For Ni3PdSi2Ge2 (Pm), the aim is a mean nearest-neighbour distance of 2.3498 Å, within 0.0004 Å, by adjusting the strain along [001] under uniaxial stress. Each run is calculated with MACE-MPA-0 in MACE 0.3.16. Runs could be performed at 0, +1, +2 and +3 % and at no other settings.

At 0 %, the first run yields 2.3447 Å. It is known that stretching a crystal usually moves its atoms apart. As the current value is too low, the next run uses +1 % and gives 2.3470 Å.

By a linear estimate from the last two runs, the target lies at about +2.2 %. The nearest setting, +2 %, yields 2.3499 Å. The search thus ends after three runs, the target of 2.3498 Å being met within the tolerance.